## Determination of the share of P replaced by As at which CsZnBP2O8 (P-1) attains a target band gap

It was to be determined at which share of P replaced by As the band gap of CsZnBP2O8 (P-1) comes to 5.16 eV within 0.08 eV. Calculations were performed with GPAW at the LDA level. Only the settings 0, 25, 50, 75 and 100 % can be used for the runs.

Initially, 75 % was used, and 3.83 eV was obtained. The first value lies below the target. To establish which way to proceed, a second run was carried out at 100 %. The result was 3.63 eV. The last step went in the wrong direction. The next run was therefore made on the other side, at 50 %, and gave 4.06 eV. The target was approached but not reached. The setting was therefore advanced to 25 %, which gave 4.46 eV. The previous change proved too small. Proceeding in the same direction, a run at 0 % was carried out and yielded 5.19 eV. The target of 5.16 eV is thus met within the tolerance, and the search is ended after five runs. An exact value of 5.16 eV would, by interpolation between the runs, correspond to about 1.0 %.